The question is which of the 13 crystals of space group I-4 reaches a band gap of 3.38 eV within 0.20 eV. Each candidate gets its own calculation with TPSS in VASP. The structures were relaxed with PBEsol before these calculations. Known beforehand is the mean atomic mass of every candidate:

| candidate | mean atomic mass (u) |
|---|---|
| Ca2TiGeN4 | 32 |
| ZrHfGeSnO8 | 49 |
| ZnGeSn2N4 | 54 |
| HfSi5N8 | 31 |
| Si5GeN8 | 23 |
| AlPO4 | 20 |
| SiGeO4 | 27 |
| ZrHfTiGeO8 | 43 |
| BaSrNbBiO6 | 62 |
| Ga2CuAgSe4 | 78 |
| Mg2SiSnN4 | 31 |
| BAsO4 | 25 |
| TiSi5N8 | 21 |

The candidates are crystals of space group I-4. In earlier results for such crystals, a higher mean atomic mass mostly went with a smaller band gap. This rule guides the search.

Ga2CuAgSe4 goes first and gives 0.27 eV.

The result lies below the target. Next is ZrHfTiGeO8, with a lower mean atomic mass of 43 u. It gives 3.32 eV.

Its value meets the target of 3.38 eV. This is the crystal that was looked for.